To locate the biaxial strain in the (0001) plane that brings the volume per atom of GeTe (R3m) to 27.85 Å³ (tolerance 0.03 Å³), we carried out a series of r2SCAN calculations with GPAW. Calculations are available only at the following settings: -0.75, 0, +0.75 and +1.5 %.

We began at 0 %, which yields 27.63 Å³.

Because stretching a crystal usually gives it more volume, a value that is too low indicates on which side the target lies. The next run was therefore made at +1.5 % and yielded 28.04 Å³.

From a linear estimate based on the last two runs, the target should be reached near +0.80 %. The run at +0.75 %, the nearest available setting, gives 27.83 Å³.

The result is within the tolerance, so no further runs were required.

The following table gathers the runs described above, arranged in the order in which they were made.

```
strain (%)  volume per atom (Å³)
0                          27.63
1.5                        28.04
0.75                       27.83
```